The goal is a band gap of 0.557 eV for In2SeS (R3m), give or take 0.010 eV. The question is what strain along [0001] under uniaxial stress gets there. We use PBE+D3(BJ) calculations in GPAW to find out. Runs were possible at a fixed set of settings only. These were -1.5, -0.75, 0, +0.75 and +1.5 %.

At 0 %, the calculation gives 0.497 eV.
That is too low. One run does not show which way to go, so we try +0.75 %. It gives 0.555 eV.
The target is reached, and the search ends after two runs.